Finding the biaxial strain in the (0001) plane that gives CoPtO2 (R-3m) a target volume per atom

This search looks for the biaxial strain in the (0001) plane that brings the volume per atom of CoPtO2 (R-3m) to 10.40 Å³, to within 0.02 Å³, using PBE calculations in VASP. The workflow accepts -2.25, -1.5, -0.75 and 0 % as settings and no others.

At −2.25 %, the first run yields 10.17 Å³. The result is too low, and because stretching a crystal usually gives it more volume, the search moves to −1.5 %. This run gives 10.29 Å³.

The last two runs define a straight line that meets the target at about −0.81 %. The nearest possible setting, −0.75 %, yields 10.40 Å³. The target is met at −0.75 %, with 10.40 Å³. This took three runs.